**Finding the strain along [111] under uniaxial stress that gives IrSb3 (Im-3) a chosen mean nearest-neighbour distance**

Task: find the strain along [111] under uniaxial stress that gives IrSb3 (Im-3) a mean nearest-neighbour distance of 2.626 Å, within 0.001 Å. The answer comes from r2SCAN calculations done in the unnamed code. Only -2.4, -1.6, -0.8 and 0 % are possible as settings for the runs.

A first run at −2.4 % gives 2.620 Å. The current result is too low, and stretching a crystal usually moves its atoms apart. The search therefore continues with −0.8 %, which gives 2.631 Å. A straight line through the last two runs reaches the target at about −1.53 %. The nearest available setting is −1.6 %, which gives 2.625 Å. That meets the target within the tolerance, so the search finishes with three runs.

All runs are collected here in the order they were carried out.

```
strain (%)	mean nearest-neighbour distance (Å)
-2.4	2.620
-0.8	2.631
-1.6	2.625
```